I want to find the biaxial strain in the (001) plane at which Mn2SeO (P-4m2) has a volume per atom of 15.82 Å³, within 0.02 Å³. For this, I run PBEsol calculations in VASP. The set of settings I can compute is fixed to -2, -1, 0, +1 and +2 %, and no other setting can be checked.

I begin with a run at 0 % and obtain 15.67 Å³. The result so far is too low. Since stretching a crystal usually gives it more volume, I move to +1 %, which gives 15.74 Å³. Drawing a straight line through the last two runs puts the target at roughly +2.1 %. I take +2 %, the nearest available, and get 15.81 Å³. That meets the target of 15.82 Å³ within the tolerance, and the search ends after three runs.